In-plane stress of SiGe3O8 (P2) as a function of biaxial strain in the (001) plane

Which biaxial strain in the (001) plane brings the in-plane stress of SiGe3O8 (P2) to -1.944 GPa? We accept results within 0.300 GPa. Each run is done with LAMMPS at the rigid-ion Morse level. Only the settings -1, -0.5, +0.5 and +1 % are available for runs.

Starting point: +0.5 %. This gives 1.640 GPa.

The last result is too high. The relevant physics is that more stretching needs more tensile stress. -1 % lies on the side this suggests. Its result is -3.866 GPa.

A straight line through the last two points hits the target near -0.48 %. Running at -0.5 %, the closest setting, gives -1.829 GPa.

That is within the tolerance of the target. The search ends here.